**Finding the pressure that gives CaTiO3 (cubic perovskite) the wanted lattice parameter a**

The question here is at which pressure the lattice parameter a of CaTiO3 (cubic perovskite) reaches 3.834 Å, within 0.002 Å. I answer it with calculations using PBEsol in VASP. For reference, the settings that can be run are 0, 1.5, 3 and 6 GPa. Values in between cannot be computed directly.

At 0 GPa the result is 3.844 Å.

So far the result is too high. It is known that pressure usually shortens the lattice parameters. That points to 1.5 GPa as the next setting, and it gives 3.834 Å. This meets the target of 3.834 Å within the tolerance, which ends the search.